Runs with PBEsol in VASP 6.6.1 are used to pin down the strain along [0001] under uniaxial stress at which the mean nearest-neighbour distance of Al2Cu2Au3Pd2 (P3m1) equals 2.5785 Å, to within 0.0007 Å. Runs can only be done at -0.75, 0, +0.75 and +1.5 %. Nothing in between is available.

A first calculation at 0 % comes out at 2.5724 Å. +1.5 % was chosen next because stretching a crystal usually moves its atoms apart and the last value was too low. It comes out at 2.5809 Å. The last two runs, joined by a straight line, point to roughly +1.08 %. Running at +0.75 %, the nearest available, gives 2.5772 Å. Search ends without a match. The target of 2.5785 Å falls between the results for +0.75 % and +1.5 %, adjacent settings, and both miss by more than the tolerance. Best available: +0.75 %, giving 2.5772 Å. Linear interpolation puts the target at roughly +1.01 %.